We search 10 crystals that contain indium for a Fermi velocity of 11.2 ×10⁵ m/s, allowing 0.3 ×10⁵ m/s. The candidates are calculated one after another with WC, using Elk. The crystal structures were relaxed beforehand with r2SCAN.

For all candidates, the mean atomic mass is known in advance:

| candidate | mean atomic mass (u) |
|---|---|
| YInCu2 (Heusler) | 82.7 |
| HfInCu2 (Heusler) | 105.1 |
| LiIn2Ge (Heusler) | 77.3 |
| InP (WC type) | 72.9 |
| In2Pt (antifluorite) | 141.6 |
| InSb (rock salt) | 118.3 |
| ScInPt2 (Heusler) | 137.5 |
| LaIn (CsCl type) | 126.9 |
| LaInN2 (P4/mmm) | 70.4 |
| ScInCu2 (Heusler) | 71.7 |

For crystals that contain indium, earlier results show that mean atomic mass and Fermi velocity mostly rise together: a higher mean atomic mass usually means a higher Fermi velocity. The choice follows from this.

For the first candidate, InP, the calculation gives 8.6 ×10⁵ m/s.

To bring the value up, we pick a crystal whose mean atomic mass is higher: InSb, at 118.3 u. The result is 9.9 ×10⁵ m/s.

The value falls short of the target, which points to a crystal with a higher mean atomic mass. ScInPt2 has 137.5 u, and its calculation gives 7.4 ×10⁵ m/s.

The result for ScInPt2 moved away from the target, against the rule of thumb, so the mean atomic mass is not all that counts. The search continues. Since the value is too low, we choose In2Pt, whose mean atomic mass is higher, at 141.6 u. Its result is 11.2 ×10⁵ m/s.

With 11.2 ×10⁵ m/s, In2Pt meets the target. In all, four runs were needed.